I search 11 crystals that contain tantalum for a formation energy of −2.34 eV/atom ± 0.10 eV/atom, calculating one candidate after another with PBE in VASP. Earlier calculations supply the following mean nearest-neighbour distances for the candidates.

| candidate | mean nearest-neighbour distance (Å) |
|---|---|
| TaNbV2O8 (C222) | 1.9904 |
| TaFe6Si6 (P6/mmm) | 2.4093 |
| Zr2TaNbSi4 (Pmmm) | 2.6470 |
| Ti2TaNbO8 (C222) | 2.0035 |
| Ta2NbBiO10 (Pm) | 1.9321 |
| Ta2Sb (P6_3/mmc) | 2.8130 |
| Ta3NbC4 (Cmmm) | 2.2330 |
| TiTa3Si4 (Fmmm) | 2.5954 |
| Zr2Ta3C2N3 (I4mm) | 2.2208 |
| LuYTa2O8 (P2) | 1.9858 |
| TaAl7CuMo2 (Cm) | 2.6379 |

Earlier results for crystals that contain tantalum show that those with a larger mean nearest-neighbour distance mostly have a higher formation energy. I use this to guide the choice. My first run is for TaAl7CuMo2. The formation energy is −0.23 eV/atom. The result is above the target. Next is Ti2TaNbO8, whose mean nearest-neighbour distance is smaller at 2.0035 Å. It gives −2.83 eV/atom. A straight line through the last two results puts the target at a mean nearest-neighbour distance of about 2.1231 Å. Of those left, Zr2Ta3C2N3 comes nearest (2.2208 Å), and it gives −1.03 eV/atom. Outcome: no match. By my results and the rule guiding the search, the wanted mean nearest-neighbour distance lies between 2.0035 Å and 2.2208 Å. None of the candidates I have not yet tried falls inside those bounds. The closest was Ti2TaNbO8, at −2.83 eV/atom.